The target is a volume per atom of 23.708 Å³ for ZrWTe2S2 (Pm), within 0.010 Å³. The setting to vary is the strain along [010] under uniaxial stress. Each run uses PBE+D3(BJ) in VASP. Runs are possible only at 0, +0.8, +1.6 and +2.4 %.

At 0 %, the first run gives 23.411 Å³. The current value is too low. Physics tells us that stretching a crystal usually gives it more volume. This points to +0.8 %, which gives 23.520 Å³. The last two runs give a straight line. It reaches the target at about +2.18 %. We run at +2.4 %, the nearest setting, and get 23.706 Å³. This is within the tolerance of the target value. We stop here after three runs.